Setting the volume per atom of InGaZnO4 (R3m) through the biaxial strain in the (0001) plane

The aim is to find the biaxial strain in the (0001) plane at which InGaZnO4 (R3m) has a volume per atom of 11.322 Å³, to within 0.020 Å³. Calculations use PBEsol in VASP. Calculations can be done at -3, -2, -1 and 0 % only.

The search begins at 0 %, which gives 11.711 Å³.

So far the value is too high. We know that stretching a crystal usually gives it more volume. The search therefore moves to −1 % and obtains 11.589 Å³.

From a straight line through the last two points, the target lies at about −3.2 %. The run at −3 % gives 11.332 Å³.

This lies within the tolerance. The search stops here, after three runs.